This search looks for the biaxial strain in the (0001) plane at which Si2Ge3C (P3m1) reaches a volume per atom of 18.58 Å³, within 0.03 Å³. I ran the calculations with PBE in VASP. Only the settings -1.5, -1, -0.5 and 0 % are open to me for calculations.

At 0 %, the first result was 18.81 Å³. The last value was too high. Because stretching a crystal usually gives it more volume, I chose −0.5 % for the next run, and it gave 18.64 Å³. The direction was right, the step too small. At −1.5 % I obtained 18.34 Å³. Since −1.5 % and −0.5 % bracket the target, I tried −1 %, between them, and got 18.49 Å³. This search stops without a setting that meets the tolerance. The target of 18.58 Å³ falls between the results of the adjacent settings −1 % and −0.5 %, and neither is close enough. The best available is −0.5 %, which gave 18.64 Å³. A linear estimate between them places the target at about −0.70 %.

All of the runs above are summarized in the following table, in chronological order.

```
strain (%)	volume per atom (Å³)
0	18.81
-0.5	18.64
-1.5	18.34
-1	18.49
```